The task was to find the share of Hf replaced by Ti that brought the lattice parameter a of Hf8C5 (R-3m) to 6.2577 Å, within 0.0200 Å. Each run was a SevenNet-l3i5 calculation done in SevenNet. We could only run calculations at 0, 12.5, 50, 75 and 100 %, so we limited the search to these settings.

As a starting point we chose 0 %. The result was 6.5935 Å.

We had started at one end of the range, and the result there was already too high. Because no setting lay further out on that side, the search could only continue in the other direction. The next run used 12.5 % and returned 6.5289 Å.

We drew a straight line through the last two results. It crossed the target at about 65 %, so we ran the nearest available setting, 75 %, and got 6.2551 Å.

This was within the tolerance, so the search stopped here.